The question here is at which biaxial strain in the (001) plane the volume per atom of ZrO2 (P4_2/mnm) reaches 13.40 Å³, within 0.03 Å³. I answer it with calculations using rigid-ion Morse in LAMMPS. For reference, the settings that can be run are 0, +1.2, +2.4 and +3.6 %. Values in between cannot be computed directly.

The run at 0 % comes out at 12.79 Å³. So far the result is too low. It is known that stretching a crystal usually gives it more volume. That points to +2.4 % as the next setting, and it gives 13.19 Å³. Linearly, the last two runs point to about +3.7 %. The run at +3.6 %, as close as the settings allow, gives 13.40 Å³. This lies within the tolerance of the target, so the search ends here.